At which biaxial strain in the (001) plane does the volume per atom of PbS (rock salt) reach 27.47 Å³, within 0.07 Å³? We answer this with r2SCAN calculations in GPAW 26.7.0. We can run calculations only at 0, +1, +2 and +3 %.

At 0 %, the first calculation yields 26.56 Å³.

The current result is too low, and stretching a crystal usually gives it more volume. The next run therefore uses +2 % and yields 27.50 Å³.

The target of 27.47 Å³ is met within the tolerance, so no further run is needed.

Between the runs, exactly 27.47 Å³ corresponds to about +1.94 % by interpolation.